### Selecting one of the crystals that contain platinum by its degree of spin polarisation near the Fermi level

The search covers 10 crystals that contain platinum. The goal is a degree of spin polarisation near the Fermi level of 44.0 %, within 1.0 %. Each candidate is calculated in turn with r2SCAN in GPAW.

The volume per atom of each candidate is known from earlier calculations. The table lists it.

| candidate | structure | volume per atom (Å³) |
|---|---|---|
| NiPt2 | fluorite | 15.7 |
| MnPtAs | P4_2/mmc | 18.3 |
| FePt3 | Cu3Au type | 14.8 |
| Al3CoNiPt | Amm2 | 12.8 |
| FePtB | Fmmm | 11.1 |
| NbCo2Pt | P4/mmm | 13.2 |
| MnPt3 | Cu3Au type | 15.1 |
| Fe2NiPt | Pmm2 | 12.9 |
| MnPtSb | P4_2/mmc | 20.6 |
| CoNi2Pt3Si3 | I-4m2 | 14.5 |

Earlier results on crystals that contain platinum give a trend. Where the volume per atom is larger, the degree of spin polarisation near the Fermi level is mostly lower. The choice of candidate follows it.

First comes FePt3, with a degree of spin polarisation near the Fermi level of 22.6 %.

Since this falls short of the target, the search moves to a smaller volume per atom. FePtB has 11.1 Å³ and gives 43.9 %.

This crystal meets the target of 44.0 %. The search stops here.